It was to be determined at which share of Cr replaced by Mo the density of Cr3Si (Pm-3n) comes to 7.5 g/cm³ within 0.1 g/cm³. Calculations were performed with MACE 0.3.16 at the MACE-MPA-0 level. Runs are available at 0, 33.3, 50, 83.3 and 100 % only.

At 0 %, a value of 6.7 g/cm³ was obtained in the first run.
A value below the target was obtained in the first run, which used a setting at one end of the range. The search is therefore continued on the one remaining side, with 33.3 %. The result is 7.5 g/cm³.
The target of 7.5 g/cm³ is thus met within the tolerance, and the search is ended after two runs.